**Locating a chosen change in volume per atom within barium-doped crystals**

Among 12 barium-doped crystals, I searched for one whose change in volume per atom equals 1.883 % to within 0.100 %, using PBEsol calculations in the unnamed plane-wave code, one candidate at a time.

The table below gives the distance to the site's neighbours of every candidate, taken from earlier calculations.

| candidate | crystal structure | defect | mean distance to neighbours (Å) |
|---|---|---|---|
| CsMn2P2 | I4/mmm | Ba-doped, cell of 25 atoms | 3.7333 |
| CeCo2Si2 | I4/mmm | Ba-doped, cell of 25 atoms | 3.1313 |
| K4BrCl3 | R-3m | Ba-doped, +1% biaxial strain in the (0001) plane, cell of 32 atoms | 3.0603 |
| YScInN3 | P3m1 | Ba-doped, cell of 36 atoms | 2.5638 |
| NaLiAl2O4 | C2/m | Ba-doped, cell of 32 atoms | 2.5629 |
| ThSbTe | P4/nmm | Ba-doped, cell of 24 atoms | 3.3787 |
| La2Mg17 | R-3m | Ba-doped, cell of 38 atoms | 3.8187 |
| CsAgF3 | I4/mcm | Ba-doped, cell of 30 atoms | 2.9372 |
| AcN | wurtzite | Ba-doped, cell of 36 atoms | 2.6959 |
| LaYO3 | R32 | Ba-doped, cell of 30 atoms | 2.6646 |
| EuCd2As2 | P-3m1 | Ba-doped, cell of 30 atoms | 3.1786 |
| LaIr3Ge2 | P6/mmm | Ba-doped, cell of 36 atoms | 3.4329 |

To choose among the candidates, I relied on earlier results for barium-doped crystals: in these, the change in volume per atom is mostly smaller where the distance to the site's neighbours is larger.

The change in volume per atom of Ba-doped La2Mg17, the first candidate, is 1.658 %.

To raise the result, I turned to Ba-doped CsMn2P2, which has a smaller distance to the site's neighbours of 3.7333 Å. Its result is −3.761 %.

This does not follow the rule of thumb: Ba-doped CsMn2P2 lies further from the target. The distance to the site's neighbours alone therefore does not decide the result, and I continued. Since the result falls short of the target, the next candidate has a smaller distance to the site's neighbours. I took Ba-doped EuCd2As2 (3.1786 Å) and obtained 2.001 %.

To bring the result down, I turned to Ba-doped ThSbTe, which has a larger distance to the site's neighbours of 3.3787 Å. Its result is 1.869 %.

With this result, the crystal meets the target value 1.883 %, and no further candidates were needed.